Suppose we need a crystal with a lattice parameter b of 3.60 Å, within 0.01 Å, and we have 12 crystals of space group Pmmm that contain palladium to choose from. The lattice parameter b is calculated with EAM in LAMMPS, one candidate at a time. The table below gives the mean atomic mass of each candidate, a value we already know before the search begins.

| candidate | mean atomic mass (u) |
|---|---|
| FeNiPdPt | 104.01 |
| FeCoAuPd | 104.54 |
| CuPd3 | 95.70 |
| FeCo2Pd | 70.03 |
| Ta2Ni5Pd5 | 98.96 |
| Co3Ni7PdPt | 74.10 |
| Fe2Co2Ni2PdPt | 81.06 |
| Co3Pd | 70.80 |
| Co2NiPd | 70.74 |
| FeCoPd2 | 81.90 |
| Ni3Pd | 70.62 |
| Fe2Ni5Pd | 63.95 |

To choose among the candidates, we rely on earlier results for crystals of space group Pmmm that contain palladium. In those, a higher mean atomic mass has mostly been accompanied by a larger lattice parameter b.

The first candidate is Fe2Co2Ni2PdPt, and the calculation gives a lattice parameter b of 3.63 Å.

To bring the value down toward the target, we pick a crystal with a lower mean atomic mass, namely Co3Ni7PdPt with 74.10 u. It yields 3.63 Å.

This is too high, so we next try a crystal with a lower mean atomic mass: FeCo2Pd, whose mean atomic mass is 70.03 u. It gives 3.59 Å.

This crystal therefore meets the target of 3.60 Å within the tolerance, and the search stops after three runs.